For SiC (zinc blende), we look for the isotropic strain that brings the minimum direct gap to 4.60 eV, within 0.01 eV. Each run uses LDA in the unnamed plane-wave code. The runs are limited to -2, 0, +1, +1.5 and +2 %, and nothing in between.

Running first at 0 %, we get 4.53 eV. We need a higher value but can't tell the direction from one run, so we check +1.5 %. It gives 4.48 eV. The linear estimate from the last two runs puts the target at about -2.10 %. So we go to -2 %, the nearest setting we have, which gives 4.60 eV. This one lands close enough to 4.60 eV, inside the tolerance, and the search ends.